**Search over pressure for the target density of Ni6Cu2PdSn3 (P-3m1)**

At what pressure does the density of Ni6Cu2PdSn3 (P-3m1) reach 10.274 g/cm³, within 0.020 g/cm³? Calculations with PBEsol in GPAW were used to find out. Bear in mind that we can only look at 0, 1.5, 3, 4.5 and 6 GPa, since those are the settings for which runs can be done here.

The first run, at 0 GPa, gives 9.963 g/cm³. The value so far is too low. Since pressure raises the density, the next setting to try is 3 GPa, which gives 10.127 g/cm³.

A straight line through the last two runs reaches the target at about 5.7 GPa. The nearest available setting is 6 GPa, which gives 10.280 g/cm³. That meets the target within the tolerance, which ends the search after three runs.